The aim is a change in volume per atom of −4.44 % for KCaNbWO6 (F-43m), within 0.20 %. The pressure required is searched for with r2SCAN in VASP. No settings other than 2.5, 5, 7.5 and 10 GPa were considered in the runs.

The first calculation, at 5 GPa, results in −2.28 %.

The value is too high. Since one run does not show which way to go, a second run is made at 10 GPa, giving −4.31 %.

This result lies within the tolerance, so no further runs are made.